Which of 9 crystals that contain sulfur has a band gap of 5.5 eV, within 0.1 eV? I worked through them one at a time with B3LYP calculations in VASP 6.6.1. The structures were relaxed beforehand with PBE, not with the method used for these values. The table below gives the known mean atomic mass of each candidate.

\begin{tabular}{lrr}
\hline
candidate & structure & mean atomic mass (u) \\
\hline
MgZn4S5 & I-4m2 & 45 \\
Mg2SO & P4/mmm & 24 \\
ZrTiS4 & P4/nbm & 45 \\
TiSn3S8 & R-3m & 55 \\
ZrSn3S8 & R-3m & 59 \\
Mg4SO3 & Pm-3m & 22 \\
Ca2ZrHfS6 & R3 & 54 \\
Mg3Te2S & I-4m2 & 60 \\
ZnS & zinc blende & 49 \\
\hline
\end{tabular}

Earlier results for crystals that contain sulfur suggest that the band gap is mostly smaller when the mean atomic mass is higher. That guided my choice.

For ZnS, my first candidate, the band gap is 3.5 eV. To bring the value up, Mg2SO is chosen for its lower mean atomic mass (24 u). Result: 4.8 eV. The value is too low, so Mg4SO3 is tried next for its lower mean atomic mass of 22 u. It gives 5.6 eV. That matches 5.5 eV, so this is the crystal I was after, found in three runs.